**Matching a target density within a set of crystals of space group Fm-3m that contain molybdenum**

Among 15 crystals of space group Fm-3m that contain molybdenum, we look for one with a density of 10.2 g/cm³, within 0.3 g/cm³, calculating the density with PBE in VASP for one candidate at a time.

Below, the candidates are listed together with their known mean atomic mass.

| candidate | mean atomic mass (u) |
|---|---|
| WMoO6 | 47 |
| Cr3Mo | 63 |
| Ba2CoMoO6 | 53 |
| AgMo3 | 99 |
| K2NaMoF6 | 31 |
| Ba2MnMoO6 | 52 |
| AlMo3 | 79 |
| KAl2MoF6 | 30 |
| Cs2TlMoF6 | 68 |
| NbMo3 | 95 |
| CrMoSe6 | 78 |
| Nb3Mo | 94 |
| Ba2ZnMoO6 | 53 |
| Sr2MgMoO6 | 39 |
| Ag3Mo | 105 |

Earlier results for crystals of space group Fm-3m that contain molybdenum show that those with a higher mean atomic mass mostly have a higher density, and we use this to guide the choice among them.

For WMoO6, the first candidate, we obtain 5.6 g/cm³. Being below the target, this calls for a candidate with a higher mean atomic mass. Nb3Mo, at 94 u, gives 9.0 g/cm³. This is too low, so we turn to a crystal with a higher mean atomic mass: Ag3Mo, whose mean atomic mass is 105 u. It gives 10.1 g/cm³. The result falls within the tolerance, so this is the crystal the search was after.